## Finding a crystal with a chosen mean nearest-neighbour distance among crystals of four elements

I want to find, among 15 crystals of four elements, one with a mean nearest-neighbour distance of 2.4863 Å, within 0.0300 Å. I compute the candidates one after another with PET-OMat-S in UPET. The mean atomic mass is already known for each candidate:

```
candidate	structure	mean atomic mass (u)
CsRbICl	P4mm	95.2
Zr2TaMoC4	C2/m	63.4
Gd2GaAu2P	P-6m2	134.9
Ti2CrAl12Mo	P4/mmm	35.5
Ti3Ta3C4N2	P4mm	63.5
YSc3GaN5	R3m	36.4
AlIn3Sb3As	Pm	101.5
Zr2InCdNi	Cmmm	93.7
HfTa2W3C6	Pm	97.0
Cd4Hg4Te7Se	P3m1	139.0
SiGeSn2O8	Cmm2	38.8
Al3CoCuPt	P4mm	66.4
YZr2Al3Ni3	Amm2	58.7
K2NaAlH6	Fm-3m	13.4
K2LiVS4	Fddd	33.0
```

In earlier results for crystals of four elements, the ones with a higher mean atomic mass have mostly shown a larger mean nearest-neighbour distance. This guides which candidate I try next. I begin with Ti2CrAl12Mo and obtain a mean nearest-neighbour distance of 2.6958 Å. The value is above the target. I move to K2NaAlH6, whose mean atomic mass is lower (13.4 u), and obtain 2.0500 Å. The linear estimate points to a mean atomic mass of about 28.3 u. I take K2LiVS4, whose mean atomic mass of 33.0 u is nearest among the remaining ones, and get 2.4856 Å. This is the crystal sought. The search is complete.